The question was at which biaxial strain in the (0001) plane the minimum direct gap of CaGaGeH (P3m1) would reach 0.964 eV, within 0.030 eV, and we answered it with PBE calculations in VASP. Only the settings -1, 0, +1 and +2 % are admissible for the calculations.

We opened with a run at +1 %. It returned 0.552 eV.

That was too low, and from one run we could not tell which way to move, so we ran a second one at -1 %. It gave 0.968 eV.

That landed within the tolerance, which ended the search.

Between the runs, an interpolation put exactly 0.964 eV at roughly -0.98 %.